### Zn2Ge2AsP3 (C2): pressure needed for a given lattice parameter a

At which pressure does Zn2Ge2AsP3 (C2) have a lattice parameter a of 12.106 Å? Tolerance 0.010 Å. Runs use r2SCAN in VASP 6.6.1. Settings are limited to 0, 1.5, 3, 4.5 and 6 GPa. Other values cannot be run.

Initial setting 0 GPa. Got 12.140 Å. So far the value is too high. We know that pressure usually shortens the lattice parameters. That points to 3 GPa, which gives 12.005 Å. The target sits between 0 GPa and 3 GPa. So 1.5 GPa next. Value: 12.070 Å. There is no setting that works. 0 GPa gives a result on one side of 12.106 Å, 1.5 GPa on the other. Both are outside the tolerance. We keep 0 GPa, with 12.140 Å, as the closest. Between the two, a straight line reaches the target at about 0.7 GPa.